To find the crystal among 11 crystals of three elements whose elastic constant C11 is 79 GPa, within 10 GPa, the candidates were calculated one by one with MACE 0.3.16 at the MACE-MPA-0+D3(BJ) level. The table below gives the volume per atom for each candidate, taken from earlier calculations.

```
candidate                  volume per atom (Å³)
Hf2SeS3 (P3m1)                            22.31
AlInSe3 (R32)                             22.75
Si5SnC6 (P3m1)                            11.21
AlTlSb2 (P-4m2)                           32.56
In2SeS (P-3m1)                            28.80
TiSnS4 (P3m1)                             20.62
LuScO3 (R32)                              12.54
LiAgCl2 (P4/mmm)                          19.52
TlPbI3 (cubic perovskite)                 47.74
MgZn5O6 (P31m)                            12.09
AlInO3 (R32)                              10.65
```

Previous results for crystals of three elements reveal a tendency for a larger volume per atom to accompany a lower elastic constant C11, and the candidates were chosen with this in mind.

The first candidate is AlInO3, whose elastic constant C11 comes out as 346 GPa. Since the result is too high, I chose a crystal with a larger volume per atom next, namely AlTlSb2 (32.56 Å³), and it gives 80 GPa. This is close enough to the target of 79 GPa, so this crystal is the one that was sought, found after two runs.